The goal: among 13 crystals that contain scandium, find an effective electron mass of 0.21 mₑ. Within 0.05 mₑ is fine. The effective electron mass comes from PBEsol, run in VASP, candidate by candidate. Earlier calculations gave the band gap for every candidate. The table lists them.

| candidate | structure | band gap (eV) |
|---|---|---|
| YScGa2O6 | P-3m1 | 2.66 |
| ScAl2N3 | I-4m2 | 2.34 |
| ScAl2InN4 | I-4m2 | 1.87 |
| Sc4GeO8 | C2/m | 3.36 |
| ScAlBi2O6 | P-6m2 | 1.15 |
| Sc2TiN2O2 | P-6m2 | 0.35 |
| YSc3Ga2N6 | Cm | 1.94 |
| ScHf2TaO8 | I-4 | 3.70 |
| YSc2InO6 | Cm | 3.22 |
| Cs2ScTlCl6 | Fm-3m | 3.28 |
| LaSc3Al4O12 | Im-3m | 1.71 |
| Sc2Al3InN6 | P-3m1 | 1.12 |
| LuSc2InN4 | P2/m | 0.60 |

In crystals that contain scandium, earlier results link the two. A larger band gap mostly means a larger effective electron mass. We let that steer the choice.

We start with YSc2InO6. Its effective electron mass comes out at 0.53 mₑ. The value is too high, so we move to a smaller band gap. We take YScGa2O6 (2.66 eV) and get 0.36 mₑ. A linear estimate from the last two results says: band gap near 2.17 eV. The nearest candidate left is ScAl2N3, with 2.34 eV. Result: 0.46 mₑ. That's the wrong way for ScAl2N3, even though the rule of thumb said otherwise. So the band gap isn't everything. The search goes on. Since the value exceeds the target, the search moves to LaSc3Al4O12, whose band gap of 1.71 eV is smaller. Its result is 0.65 mₑ. The result for LaSc3Al4O12 moved away from the target. That goes against the rule of thumb. So the band gap isn't all that counts. We keep going. As the result is too high, LuSc2InN4 is taken next, its band gap of 0.60 eV being smaller. The calculation gives 0.23 mₑ. Good. This is the crystal we wanted.